Using VASP 6.6.1 with OFR2, we locate the biaxial strain in the (10-10) plane at which GaInAs2 (P3m1) reaches a mean nearest-neighbour distance of 2.523 Å to within 0.001 Å. The available settings are limited to 0, +0.8, +1.6 and +2.4 %.

We start at +2.4 % and obtain 2.540 Å.
We know that stretching a crystal usually moves its atoms apart. As the present value is too high, the search continues with +0.8 % and obtains 2.523 Å.
This value is within the tolerance, which ends the search.